For Ti3VO8 (C222), the share of Ti replaced by Hf giving a density of 5.2 g/cm³ within 0.2 g/cm³ is sought through PET-OMat-S calculations in UPET. Within this study, simulations are restricted to 0, 33.3, 66.7 and 100 %.

Starting from 0 %, the result is 3.8 g/cm³.

An initial calculation at the limit of the range gave a value below the target. Only settings in one direction are therefore left, and 33.3 % follows with 5.1 g/cm³. Since this matches the target of 5.2 g/cm³ within the tolerance, no further runs are needed.